**Search among crystals of space group Imm2 for a given Debye temperature**

The question is which of 14 crystals of space group Imm2 reaches a Debye temperature of 678 K to within 10 K. Candidates are calculated one after another with MACE-MPA-0 in MACE 0.3.16. The candidates and their volume per atom, as obtained in earlier calculations, are set out below.

| candidate | volume per atom (Å³) |
|---|---|
| Al3In2Sb4As | 30.855 |
| BaTiSnPbO6 | 15.185 |
| ZnCdNiO3 | 13.730 |
| FeNiPt | 13.080 |
| Al3In2As5 | 25.575 |
| B3SbP2 | 13.775 |
| Mg7Se6S | 26.571 |
| Al4InSbAs4 | 25.687 |
| ZnSiO3 | 9.164 |
| Hf2Nb3C2N3 | 11.440 |
| TaNb3C4 | 11.758 |
| Si5Sn | 22.762 |
| Hf2SeS3 | 24.103 |
| CoNi2Ru2Si10 | 14.079 |

For crystals of space group Imm2, previous results show that the Debye temperature is mostly lower where the volume per atom is larger. The next candidate is chosen with this in mind.

First to be calculated is Al3In2Sb4As, with 231 K. Too low. Moving to a smaller volume per atom, the search takes Hf2Nb3C2N3, whose volume per atom is 11.440 Å³, and obtains 413 K. This is too low, so a crystal with a smaller volume per atom is taken next: ZnSiO3, with 9.164 Å³. It gives 681 K. This crystal is therefore the one sought, and no further candidates are examined.